Density across crystals of space group P2_1/c that contain oxygen: search for a target value

I wanted to find which of 10 crystals of space group P2_1/c that contain oxygen has a density of 6.8 g/cm³, within 0.1 g/cm³, calculating the density for one candidate at a time with vdW-DF-cx in SIESTA.

I list the candidates with their mean atomic mass, which was available before the search.

```json
[
  {"candidate": "HfSiO4", "mean atomic mass (u)": 45},
  {"candidate": "ZrO2", "mean atomic mass (u)": 41},
  {"candidate": "Na2ZnO2", "mean atomic mass (u)": 29},
  {"candidate": "ZrHfO4", "mean atomic mass (u)": 56},
  {"candidate": "ZrGeO4", "mean atomic mass (u)": 38},
  {"candidate": "TiSiO4", "mean atomic mass (u)": 23},
  {"candidate": "Li2ZnO2", "mean atomic mass (u)": 22},
  {"candidate": "GeSnO4", "mean atomic mass (u)": 43},
  {"candidate": "TiO2", "mean atomic mass (u)": 27},
  {"candidate": "SiGeO4", "mean atomic mass (u)": 27}
]
```

Among crystals of space group P2_1/c that contain oxygen, earlier results indicate that a higher mean atomic mass usually comes with a higher density. This tells me which candidate to try.

1. I started with HfSiO4 and obtained 7.4 g/cm³.
2. The result is above the target. Next came ZrO2, with a lower mean atomic mass of 41 u, which gave 5.8 g/cm³.
3. The two latest results, joined by a straight line, point to a mean atomic mass of roughly 44 u. I chose GeSnO4, whose mean atomic mass of 43 u is closest, and got 6.9 g/cm³.

With this result inside the tolerance, I have found the crystal, after three runs.